### Which biaxial strain in the (001) plane gives GeO2 (rutile) the shear modulus we want

The question is at which biaxial strain in the (001) plane the shear modulus of GeO2 (rutile) reaches 133.9 GPa, within 0.6 GPa. I answer it with PBEsol calculations in Quantum ESPRESSO 7.5. Keep in mind that the setup allows -1.5, -0.75, 0, +0.75 and +1.5 % and nothing else.

The first run, at 0 %, gives 131.1 GPa. The value lies below the target. To find the direction, I add a run at −1.5 %, which gives 136.2 GPa. From the last two runs, a linear estimate gives about −0.82 %. The nearest available setting is −0.75 %, and there I get 133.8 GPa. That result is close enough to 133.9 GPa, and the search ends after three runs.

For reference, this table collects every run from the text above, in the order in which I ran them.

```
strain (%),shear modulus (GPa)
0,131.1
-1.5,136.2
-0.75,133.8
```